## Finding a crystal with a chosen static permittivity among crystals that contain yttrium

For a set of 9 crystals that contain yttrium, the task is to find one with a static permittivity of 12.9, within 0.9. Candidates are calculated one by one with r2SCAN+D3(BJ) in the unnamed code.

The minimum direct gap of each candidate is known from earlier calculations and is listed in the table below.

| candidate | minimum direct gap (eV) |
|---|---|
| Y2O3 (P-3m1) | 5.266 |
| YScAlN3 (P3m1) | 1.901 |
| PaYO4 (I4_1/amd) | 3.420 |
| YScInN3 (P3m1) | 2.393 |
| LuYAl2O6 (Imm2) | 5.143 |
| Ba2YSbO6 (Fm-3m) | 4.864 |
| YAl3O6 (R3) | 5.937 |
| YScGaN3 (P3m1) | 2.185 |
| BaYSe2F (P4/mmm) | 2.219 |

Among crystals that contain yttrium, a larger minimum direct gap has mostly come with a lower static permittivity in earlier results. The search used this to decide which candidate to try. We start with YScGaN3, which gives a static permittivity of 46.7. The result is above the target, so we choose a crystal with a larger minimum direct gap, namely YAl3O6 (5.937 eV). It gives 13.2. This is within the tolerance, and the search ended after two runs with this crystal.